Finding the strain along [0001] under uniaxial stress that gives NaLiBrCl (R3m) the band gap we want

To find the strain along [0001] under uniaxial stress at which the band gap of NaLiBrCl (R3m) comes to 7.040 eV (within 0.006 eV), I did a series of G0W0@PBE calculations with VASP 6.6.1. These calculations start from structures that had already been relaxed with PBE. Runs are possible at -2.25, -1.5, -0.75 and 0 % and at no setting in between.

At 0 %, the first result was 7.004 eV. After the first result came back too low at an end of the range, the search could only go one way. −0.75 % was next in line and returned 7.044 eV. That was close enough, so the search ended after two runs.